**The biaxial strain in the (0001) plane at which Cr3Co3Ir2 (P-6m2) reaches a target density**

For Cr3Co3Ir2 (P-6m2), we search for the biaxial strain in the (0001) plane that brings the density to 13.303 g/cm³. A result within 0.020 g/cm³ counts as a match. The method is LDA, and the program is VASP 6.6.1. Only the following settings are possible for the runs: -0.8, 0, +0.8 and +1.6 %.

The first run is at −0.8 %. It gives 13.449 g/cm³. It is known that stretching a crystal usually lowers its density. The current value is too high, so the next setting was 0 %. This run gave 13.302 g/cm³. So the target of 13.303 g/cm³ is met within the tolerance. It took two runs. By interpolation between the runs, the exact target of 13.303 g/cm³ lies at about −0.005 %.